A crystal with a formation energy of -0.44 eV/atom, within 0.07 eV/atom, was searched for among 11 crystals of space group C2/m that contain platinum. To this end, the formation energy was computed with UPET, using PET-MAD-S 1.6, for one candidate at a time.

For each candidate, the volume per atom obtained in earlier calculations is summarized in the table below.

| candidate | volume per atom (Å³) |
|---|---|
| Hf4CdPt | 20.30 |
| Li2PdPt2SN8 | 10.70 |
| Zr2PtSnS8 | 22.99 |
| MgPtSe2 | 21.04 |
| Cu3Pt | 12.57 |
| ZnPtSe2 | 20.58 |
| Cu2Pt | 12.95 |
| CuPt | 13.64 |
| CuAu2Pt3 | 15.43 |
| HfTiPt2S8 | 20.68 |
| Li2Pd2PtSN8 | 10.62 |

Earlier results for crystals of space group C2/m that contain platinum show that those with a larger volume per atom mostly have a lower formation energy. This trend was used to guide the choice of candidates.

A value of -0.12 eV/atom was obtained for the first candidate, Cu3Pt. Since the value exceeded the target, CuAu2Pt3, with a larger volume per atom of 15.43 Å³, was calculated next, yielding -0.04 eV/atom. The value for CuAu2Pt3 runs against the assumed trend and lies further from the target, which shows that more than the volume per atom is involved. Further candidates were considered. As the value was too high, Hf4CdPt was taken next because of its larger volume per atom of 20.30 Å³. A value of -0.40 eV/atom was obtained. Since this result lies within the tolerance, the search was concluded with this crystal.